Calculations with PBEsol in GPAW 26.7.0 were run on one candidate at a time to find which of 13 films with (11-20) faces had an ionisation energy of 5.5 eV, within 0.1 eV. The following values of mean nearest-neighbour distance, one per candidate, came from earlier calculations.

```
candidate          crystal structure                    film  mean nearest-neighbour distance (Å)
GeSe(11-20)                      R3m                   9.8 Å                               2.5201
CdPbTe2(11-20)                  R-3m                   6.6 Å                               2.9045
CdPbSe2(11-20)                  R-3m                   6.2 Å                               2.7111
AlInSbAs(11-20)                  R3m                   4.3 Å                               2.5290
MgZn3S4(11-20)                  P3m1                   7.7 Å                               2.2840
InSb(11-20)                 wurtzite                   6.9 Å                               2.8040
MgZnO2(11-20)                      –  8 Å, Zn at the surface                               1.9176
CaZn2Sb2(11-20)                P-3m1                   6.6 Å                               2.7345
ZnSnN2(11-20)                   P3m1                   6.8 Å                               1.9730
ZnCdTeSe(11-20)                 P3m1                   4.3 Å                               2.4674
MnZnS2(11-20)                   P3m1                   7.7 Å                               2.2907
Li2AlAuAs2(11-20)                R3m                   6.4 Å                               2.4957
Cd2TeS(11-20)                      –  8 Å, Te at the surface                               2.5595
```

The choice was guided by earlier results for films with (11-20) faces: in most of them, a larger mean nearest-neighbour distance came with a lower ionisation energy.

For the first candidate, MnZnS2(11-20), the calculated ionisation energy was 5.0 eV. The value was too low. The search moved to a smaller mean nearest-neighbour distance with ZnSnN2(11-20) (1.9730 Å), which gave 5.3 eV. The result was below the target, so the next candidate had a smaller mean nearest-neighbour distance. This was MgZnO2(11-20) (1.9176 Å), which gave 5.5 eV. With a result within the tolerance around the target of 5.5 eV, this crystal was taken as the match after three runs.